# Screening iodine-doped crystals that contain selenium for a specified maximum gap near the Fermi level

The question was which of 11 iodine-doped crystals that contain selenium has a maximum gap near the Fermi level of 1.078 eV, within 0.050 eV. The maximum gap near the Fermi level was calculated with PBEsol in VASP 6.6.1, for one candidate at a time.

The distance to the site's neighbours of each candidate is known from earlier calculations and is listed below.

| candidate | crystal structure | defect | mean distance to neighbours (Å) |
|---|---|---|---|
| Na3AsSe3 | P2_13 | I-doped, cell of 28 atoms | 3.03 |
| MnSe | R-3m | I-doped, cell of 28 atoms | 2.94 |
| Cd4Te3Se | P-43m | I-doped, cell of 32 atoms | 3.06 |
| Zn2SeS | P3m1 | I-doped, cell of 32 atoms | 2.77 |
| Cd3TeSeS | P3m1 | I-doped, cell of 24 atoms | 2.99 |
| Pb3SeS2 | I4/mmm | I-doped, cell of 30 atoms | 3.27 |
| BaGa4Se7 | Pc | I-doped, cell of 24 atoms | 2.81 |
| Mg4Te2SeS | Amm2 | I-doped, cell of 32 atoms | 3.01 |
| BiSbSe3 | – | I-doped, sheet, cell of 35 atoms | 3.19 |
| Zn4TeSe2S | Pmm2 | I-doped, cell of 32 atoms | 2.78 |
| ZnCdSeS | P3m1 | I-doped, cell of 36 atoms | 2.90 |

For iodine-doped crystals that contain selenium, a larger distance to the site's neighbours has been found in earlier results to go mostly with a smaller maximum gap near the Fermi level. The choice was guided by this.

The first candidate taken was I-doped MnSe, and its maximum gap near the Fermi level came out as 0.475 eV. To bring the result up, I-doped Zn2SeS was taken next, as its distance to the site's neighbours of 2.77 Å is smaller. It gave 1.401 eV. A linear estimate from the last two results places the target at a distance to the site's neighbours of about 2.83 Å. The nearest remaining candidate is I-doped BaGa4Se7, at 2.81 Å, which gave 1.085 eV. This lies within the tolerance, and the search was stopped after three runs, with this crystal as the result.